Matching a target mean nearest-neighbour distance within a set of crystals of space group Immm

The question here is which of 10 crystals of space group Immm has a mean nearest-neighbour distance of 2.102 Å, within 0.050 Å, where the mean nearest-neighbour distance is calculated with PET-OMat-S+D3(BJ) in UPET one candidate at a time. We already have the mean atomic mass for all candidates, and it is listed here.

```
candidate	mean atomic mass (u)
LiC	9.48
Sc3In2N5	43.45
Hf3GeO8	61.34
Hf3SnO8	65.18
TaI2Cl2	101.13
Mg2CdO3	34.84
Sc2InN3	41.13
Rb2PtSe2	104.79
Cs3BrCl2	91.59
K3BrCl2	44.68
```

Earlier results for crystals of space group Immm show that those with a higher mean atomic mass mostly have a larger mean nearest-neighbour distance, and this guides which candidate to try next.

A first calculation for Rb2PtSe2 gives a mean nearest-neighbour distance of 2.884 Å. That is too high, so a crystal with a lower mean atomic mass is next: Hf3GeO8, whose mean atomic mass is 61.34 u. It gives 1.986 Å. A straight line through the last two results puts the target at a mean atomic mass of about 66.95 u. Of the remaining candidates, Hf3SnO8 comes nearest with 65.18 u, and it gives 2.082 Å. This crystal therefore fulfils the search, which ends after three runs.